This search looked for the share of Cl replaced by Br that gave LiCl (rock salt) a density of 2.1 g/cm³, within 0.1 g/cm³. The density was calculated with PET-MAD-S 1.6, using UPET. Runs were possible only at the settings 0, 25, 50, 75 and 100 %, so the calculations were limited to these values.

At 75 %, the first calculation gave 3.2 g/cm³. The value was above the target. Since one run could not show the direction, a second run was made at 100 %, which gave 3.5 g/cm³. The last step had gone the wrong way, so the next run was made at 50 %, on the other side. It gave 2.9 g/cm³. The direction was right but the step was too small. A run further on, at 25 %, gave 2.5 g/cm³. The last step had gone in the right direction but not far enough, so the next run was at 0 %, further on. This gave 2.1 g/cm³. This was within the tolerance of the target, so the search ended.

The table below gives every run that was made, in the order in which it was done.

<table>
<tr><th>share replaced (%)</th><th>density (g/cm³)</th></tr>
<tr><td>75</td><td>3.2</td></tr>
<tr><td>100</td><td>3.5</td></tr>
<tr><td>50</td><td>2.9</td></tr>
<tr><td>25</td><td>2.5</td></tr>
<tr><td>0</td><td>2.1</td></tr>
</table>